For Si2GeN4 (Cc), the biaxial strain in the (001) plane is adjusted until the minimum direct gap comes to 3.521 eV, within 0.020 eV. The minimum direct gap is calculated with PBEsol in GPAW. Runs are available only at -2, -1, 0, +1 and +2 %.

At 0 %, the first run gives 3.387 eV. This is too low. One run does not show which way to go, so a second run is made at +1 %. It gives 3.239 eV. A linear estimate from the last two runs puts the target near -0.9 %. The closest setting is -1 %, which gives 3.482 eV. The last step went the right way but not far enough. The next run is at -2 %. It gives 3.526 eV. The target of 3.521 eV is reached within the tolerance. The search ends here after four runs. By interpolation, the setting for exactly 3.521 eV is about -1.89 %.